For In2SbCl (Pmn2_1), the strain along [010] under uniaxial stress giving a minimum direct gap of 0.58 eV (within 0.01 eV) is determined by a series of PBEsol runs in the unnamed plane-wave code. Calculations are available for -2, -1, 0, +1 and +2 % only.

The first calculation, at 0 %, results in 0.50 eV.

The value falls short of the target, but the direction of change cannot be told from a single run. A further run at -2 % gives 0.57 eV.

The target of 0.58 eV is met within the tolerance, and the search is stopped.